# Control of the mean nearest-neighbour distance of AlInFe2Cu2 (P-6m2) through the pressure

The question here is at which pressure the mean nearest-neighbour distance of AlInFe2Cu2 (P-6m2) reaches 2.40 Å, within 0.01 Å. I answered it with PET-OMat-S calculations in UPET 0.3.1. Only a fixed set of settings could be run, namely 0, 2.5, 5 and 10 GPa.

A first run at 0 GPa resulted in 2.45 Å.

It is known that pressure usually brings the atoms closer together. Because the current value was too high, this pointed to 5 GPa as the next setting, and the run there gave 2.42 Å.

A straight line through the last two runs reaches the target at about 8.3 GPa. The nearest available setting is 10 GPa, and it gave 2.40 Å.

With this value inside the tolerance, I ended the search, having made three runs.